To find which of 10 crystals that contain calcium has an effective electron mass within 0.04 mₑ of 0.17 mₑ, I calculated the candidates in turn with LDA, using SIESTA 5.4.2. I should mention that the geometries were relaxed beforehand with r2SCAN.

From earlier calculations, the band gap of each candidate is already known:

| candidate | band gap (eV) |
|---|---|
| CaHf2PbO6 (Amm2) | 3.2 |
| SrCaC2O6 (Pmc2_1) | 4.7 |
| Sr2Ca2BiSbO (I4mm) | 0.9 |
| CaHf2O5 (Cmcm) | 4.7 |
| BaCaZrHfO6 (I-4) | 3.7 |
| BaCaSn2O6 (P4/mmm) | 0.8 |
| BaCaHf2O6 (P4/mmm) | 3.5 |
| CaZr2PbO6 (Pmm2) | 3.2 |
| CaZrO3 (P4mm) | 3.2 |
| CaMg2S3O12 (P6_3/m) | 5.7 |

I chose with one rule in mind: for crystals that contain calcium, earlier results show the band gap and the effective electron mass mostly rise together, so a larger band gap points to a larger effective electron mass.

1. I began with CaMg2S3O12 and found an effective electron mass of 0.72 mₑ.
2. The result exceeded the target, and a candidate with a smaller band gap was chosen, BaCaHf2O6 at 3.5 eV. This gave 0.46 mₑ.
3. A linear estimate from the two latest results gives a band gap near 1.0 eV. I picked Sr2Ca2BiSbO, whose band gap of 0.9 eV is closest, and found 0.17 mₑ.

That makes this the crystal I was after, matching 0.17 mₑ closely enough.